Goal: find the pressure at which the lattice parameter a of LuYTa2O8 (P2) reaches 5.063 Å, within 0.002 Å. Calculations with MACE-MPA-0+D3(BJ) in MACE are used to answer this. Only 0, 1.5, 3 and 4.5 GPa are available as settings for the runs.

At 0 GPa, the first calculation returns 5.083 Å. Because pressure usually shortens the lattice parameters, a value that is too high means stepping toward 3 GPa. Result: 5.062 Å. That is within tolerance, so the search stops here.